The task is to find, among 10 point defects in crystals that contain magnesium, one with a change in volume per atom of -1.446 % ± 0.200 %. Candidates are calculated one after another with r2SCAN in GPAW. The table below summarises the distance to the site's neighbours for each candidate, taken from earlier calculations.

```
candidate	crystal structure	defect	mean distance to neighbours (Å)
MgAl2Cu	Cmcm	25% Li	2.6576
MgCdC2O6	R-3	Ca-doped, cell of 40 atoms	2.2854
Mg2Si	antifluorite	P-doped, cell of 24 atoms	2.7832
MgScSe2I	I-4m2	Zr-doped, cell of 25 atoms	2.6030
MgAu2	I4/mmm	20% Zn	2.8290
Mg2SiGeN4	Pc	S-doped, cell of 32 atoms	2.3022
MgZn2	P6_3/mmc	25% Li	3.0207
MgZnSe2	P3m1	16.7% Sb	2.7614
Mg2Cd4Se3S3	P-3m1	25% Ag	2.7427
MgHg2Te2Se	P3m1	25% Ag	2.6891
```

Earlier results for point defects in crystals that contain magnesium show that those with a larger distance to the site's neighbours mostly have a smaller change in volume per atom. This guides the choice of the next candidate.

The first candidate is MgAu2 with 20% Zn, with a change in volume per atom of -1.216 %.

The value is too high, so the search turns to a larger distance to the site's neighbours: MgZn2 with 25% Li, at 3.0207 Å, gives -1.431 %.

With this the search is complete. This crystal meets the target of -1.446 % within the tolerance.